We search 13 crystals of space group P2/m for a volume per atom of 29.24 Å³, allowing a tolerance of 0.60 Å³. Each candidate is treated individually with VASP at the r2SCAN level.

For every candidate, the mean atomic mass is available beforehand and is summarized in the table.

| candidate | mean atomic mass (u) |
|---|---|
| TaNbC2 | 74.5 |
| TiSi3O8 | 21.7 |
| Y3Sc2GaN6 | 42.5 |
| Mg2ZnCd3Se6 | 77.1 |
| Al5Cu2Ru3 | 56.5 |
| HfSi3O8 | 32.6 |
| TiV3O8 | 27.4 |
| ZrPdTe2S2 | 86.2 |
| PdPtTe2S2 | 103.5 |
| ZrHf3O8 | 62.9 |
| Al8CoNi4Cu | 40.9 |
| Pb4TeSeS2 | 137.4 |
| Al7Co5Pt2 | 62.4 |

The choice of the next candidate is informed by earlier results for crystals of space group P2/m, in which the volume per atom tends to be larger where the mean atomic mass is higher.

The search starts with Y3Sc2GaN6, which gives 13.01 Å³.

This result is too low, so a crystal with a higher mean atomic mass is chosen next: PdPtTe2S2, with a mean atomic mass of 103.5 u. It gives 22.55 Å³.

The value lies below the target. The next candidate, Pb4TeSeS2, has a higher mean atomic mass of 137.4 u and gives 29.33 Å³.

With this result, the desired crystal has been found after three runs in total.